Selecting a crystal by formation energy from crystals that contain titanium

Among 10 crystals that contain titanium, which one reaches a formation energy of -0.897 eV/atom within 0.030 eV/atom? PBE+D3(BJ) calculations in VASP test one candidate at a time.

The mean atomic mass of the candidates, known in advance, is listed below.

| candidate | structure | mean atomic mass (u) |
|---|---|---|
| Ti4TeSe6S | Pm | 69 |
| Ti3Te4Se2 | P3m1 | 90 |
| TiSn2Te3Se3 | P3m1 | 101 |
| TiWMoS6 | Cm | 58 |
| TiCl4 | C2/c | 38 |
| TiReW2S8 | Pmm2 | 72 |
| TiSeS | R3m | 53 |
| Zr3TiSe6S2 | Pm | 72 |
| TiSnTe2S2 | Pm | 81 |
| HfTiTe4 | P-3m1 | 123 |

For crystals that contain titanium, earlier results link a higher mean atomic mass to a higher formation energy in most cases. The choice of the next candidate follows this trend.

Starting with Ti4TeSe6S, the result is -0.975 eV/atom. Since the value lies below the target, TiReW2S8 is chosen next for its higher mean atomic mass of 72 u. It yields -0.884 eV/atom. This is the crystal that was looked for, and the search stops here.